Among 10 crystals that contain tellurium, we look for one whose maximum atomic spin moment equals 0.369 μB, within 0.090 μB, calculating one candidate after another with PBEsol in CP2K. A relaxation with rev-vdW-DF2 precedes these calculations and supplies the crystal structures.

The following table lists the density of states near the Fermi level for each candidate, taken from earlier calculations.

| candidate | DOS within 0.2 eV of the Fermi level (states/eV per atom) |
|---|---|
| Cr2TeSe (P4mm) | 0.7 |
| VPtTe2Se2 (P-6m2) | 0.7 |
| VSnBiTe4 (R3m) | 0.5 |
| VWTeSe3 (P3m1) | 0.3 |
| VReTe2Se2 (P-6m2) | 0.6 |
| Cr2TeBr2O (Pmm2) | 0.5 |
| TiPtTe2Se2 (P-3m1) | 0.7 |
| NbVTe2Se2 (P-6m2) | 0.7 |
| ReTe2 (CdI2 type) | 0.7 |
| VWTe2Se2 (P-6m2) | 0.3 |

The choice follows a trend in earlier results for crystals that contain tellurium: where the density of states near the Fermi level is higher, the maximum atomic spin moment is mostly smaller.

The search begins with VWTe2Se2. Its maximum atomic spin moment comes out at 1.131 μB. The result lies above the target. We move to a higher density of states near the Fermi level and take VSnBiTe4 (0.5 states/eV per atom), which yields 2.691 μB. The value for VSnBiTe4 departs from the target instead of approaching it, so the density of states near the Fermi level alone does not guide the search reliably. Further candidates follow. Since the value is too high, the next choice is Cr2TeSe, with a higher density of states near the Fermi level of 0.7 states/eV per atom. The calculation returns 0.429 μB. The search therefore ends with this crystal as the one sought.